The question is which of 9 point defects in crystals that contain tungsten comes within 0.10 eV of a substitution energy of −1.25 eV. Calculations with PBEsol in Quantum ESPRESSO check one candidate at a time.

From earlier calculations, the candidates have the following changes in volume per atom:

| candidate | crystal structure | defect | change in volume (%) |
|---|---|---|---|
| Nb2WCN2 | P3m1 | O-doped, cell of 24 atoms | 0.110 |
| TiPd2WSi4 | P4/mmm | Cd-doped, cell of 32 atoms | 1.657 |
| HfWN2 | P-6m2 | Cl-doped, cell of 36 atoms | 2.960 |
| WMoN2 | P6_3/mmc | P-doped, cell of 32 atoms | 2.940 |
| WN | WC type | Mg-doped, cell of 36 atoms | −0.275 |
| WMoO6 | Cmcm | Ta-doped, cell of 32 atoms | 0.719 |
| NbWSiC | Pmm2 | Ga-doped, cell of 32 atoms | 0.531 |
| Ti2TaWN4 | P3m1 | O-doped, cell of 32 atoms | 0.185 |
| WMo7 | Im-3m | Au-doped, cell of 32 atoms | 0.275 |

Earlier results on point defects in crystals that contain tungsten guide the selection. Where the change in volume per atom is larger, the substitution energy is mostly higher as well. For Au-doped WMo7, the first candidate, the calculation gives 1.30 eV. That is too high, so the next candidate has a smaller change in volume per atom: Mg-doped WN, at −0.275 %. It gives −2.75 eV. A straight line through the last two results puts the target at a change in volume per atom of about −0.071 %. Of the remaining candidates, O-doped Nb2WCN2 comes closest (0.110 %) and gives −1.20 eV. The result matches the target of −1.25 eV within the tolerance. This is the crystal the search looks for.